Which of the crystals of three elements has the wanted mean nearest-neighbour distance?

Consider 12 crystals of three elements. Using rev-vdW-DF2 in VASP, we calculate the mean nearest-neighbour distance candidate by candidate until one reaches 2.7479 Å within 0.0500 Å. We begin with the mean atomic mass, already known for each candidate and collected in the table.

```
candidate  structure  mean atomic mass (u)
W2Se3S        P2_1/m                 106.1
AgAu3O8         Amm2                  68.9
InB3N4          Pmm2                  25.4
GePb6C5         P3m1                 114.7
GeSn3Se4          Cm                  93.1
WMoTe4          C2/m                 131.7
Cu2NCl         P-6m2                  44.1
ScBN2           C2/m                  20.9
Ga3SbTe6         R3m                 109.7
Fe2PBr          P4mm                  55.6
GaInSe2       P6_3mc                  85.6
CoH2O2         P-3m1                  18.6
```

Earlier results give a useful hint here. For crystals of three elements, a higher mean atomic mass mostly goes together with a larger mean nearest-neighbour distance, so we can use the mean atomic mass of each candidate to guide the choice.

The first candidate is GaInSe2, and its mean nearest-neighbour distance comes out as 2.5817 Å. This is too low, so we turn to a crystal with a higher mean atomic mass: GeSn3Se4, whose mean atomic mass is 93.1 u. It gives 2.7536 Å. The result meets the condition, so this is the crystal sought, found after two runs.